**Which of the crystals of three elements has the wanted formation energy**

Goal: which of 13 crystals of three elements has a formation energy of -0.301 eV/atom, within 0.050 eV/atom? Formation energy calculated one candidate at a time, with PBE in VASP.

Table of candidates with their known mean atomic mass:

| candidate | structure | mean atomic mass (u) |
|---|---|---|
| TbNi2Sn2 | P4/nmm | 102.75 |
| Cd3HgS4 | P3m1 | 83.26 |
| ZnIn2S4 | I-4 | 60.47 |
| VCoP2 | P6_3/mmc | 42.96 |
| Ti6CN5 | P-3m1 | 30.77 |
| SrFe2Ge2 | Pmmn | 68.91 |
| Ni2PdPt | P4mm | 104.72 |
| Li3SbO4 | P-43m | 25.82 |
| HfVS4 | Pc | 59.61 |
| HfNbC2 | C2/c | 73.85 |
| EuOs4Sb12 | Im-3 | 139.65 |
| Sc2GeSe4 | I-4m2 | 68.35 |
| Sc4CN3 | Pm-3m | 29.23 |

Earlier results on crystals of three elements: mean atomic mass and formation energy mostly rise together. A higher mean atomic mass usually means a higher formation energy. This guides which candidate to try. Run 1 is Cd3HgS4. Its formation energy comes out at -0.505 eV/atom. Too low a result points to a higher mean atomic mass, and Ni2PdPt, at 104.72 u, is calculated next, yielding -0.018 eV/atom. Linear estimate: mean atomic mass near 92.25 u. Nearest remaining candidate is TbNi2Sn2, at 102.75 u. Got -0.492 eV/atom. Search stopped. The results so far and the search rule say the wanted crystal should have a mean atomic mass between 102.75 u and 104.72 u. No untried candidate falls in that range. Closest result: TbNi2Sn2, with -0.492 eV/atom.